### Screening crystals of three elements for a chosen maximum zone-centre phonon frequency without LO shift

The target is a maximum zone-centre phonon frequency without LO shift of 462 cm⁻¹, within 30 cm⁻¹. The candidates are 11 crystals of three elements. Each run uses MACE-MPA-0 in MACE on one candidate.

The following table gives the mean atomic mass of each candidate, known beforehand.

```json
[
  {"candidate": "TiAlIr", "structure": "I4mm", "mean atomic mass (u)": 89},
  {"candidate": "Ti5NbO10", "structure": "Amm2", "mean atomic mass (u)": 31},
  {"candidate": "TiSiO4", "structure": "Pmn2_1", "mean atomic mass (u)": 23},
  {"candidate": "HfW4C5", "structure": "P-6m2", "mean atomic mass (u)": 97},
  {"candidate": "Fe6CoPt5", "structure": "P4/mmm", "mean atomic mass (u)": 114},
  {"candidate": "Al2CoNi", "structure": "P4mm", "mean atomic mass (u)": 43},
  {"candidate": "W3MoO12", "structure": "P4", "mean atomic mass (u)": 52},
  {"candidate": "LiCuH2", "structure": "I-42d", "mean atomic mass (u)": 18},
  {"candidate": "CoNiPt", "structure": "P3m1", "mean atomic mass (u)": 104},
  {"candidate": "LuGaO3", "structure": "Imm2", "mean atomic mass (u)": 59},
  {"candidate": "FeNiBi2", "structure": "Cmmm", "mean atomic mass (u)": 133}
]
```

The choice of candidates is guided by earlier results. For crystals of three elements, those with a higher mean atomic mass mostly have a lower maximum zone-centre phonon frequency without LO shift.

HfW4C5 is calculated first. It gives 666 cm⁻¹. This result is too high. A crystal with a higher mean atomic mass is therefore next. This is Fe6CoPt5, with a mean atomic mass of 114 u. It gives 241 cm⁻¹. A linear estimate from the last two results gives a mean atomic mass of about 105 u. The closest remaining candidate is CoNiPt, with 104 u. Its result is 248 cm⁻¹. This search found no crystal that meets the target of 462 cm⁻¹. After three runs, the expected mean atomic mass lies between 97 u and 104 u. None of the candidates not yet tried has a value there. The closest result came from HfW4C5, at 666 cm⁻¹.